Finding the biaxial strain in the (001) plane that gives GeSnO3 (C2/m) its wanted in-plane stress

The task: find the biaxial strain in the (001) plane that gives GeSnO3 (C2/m) an in-plane stress of 2.21 GPa, within 0.20 GPa. We use rev-vdW-DF2 in VASP. Only the settings -1.5, -0.75, +0.75 and +1.5 % are available for a run, and the search stays within them.

The first run, at -0.75 %, gives -1.14 GPa. The current result is too low. Since more stretching needs more tensile stress, the next run moves to +1.5 %, which gives 2.32 GPa.

That is close enough to the target of 2.21 GPa, and the search ends here. An interpolation between the runs places exactly 2.21 GPa at about +1.428 %.